At which biaxial strain in the (10-10) plane does Hf3Al3C5 (P6_3/mmc) reach a volume per atom of 12.357 Å³, within 0.030 Å³? We answer that by running SevenNet-l3i5 calculations in SevenNet. Keep in mind that the choices are -1, 0, +1 and +2 %. We can't do a run at any other setting.

We start at -1 % and get 11.834 Å³.
We know that stretching a crystal usually gives it more volume. With the current value too low, the sensible next step is +1 %, and that gives 12.173 Å³.
The linear estimate from the last two runs puts the target at about +2.1 %. At +2 %, the nearest option, we get 12.347 Å³.
This result meets the target within the tolerance, and with three runs made, we're finished.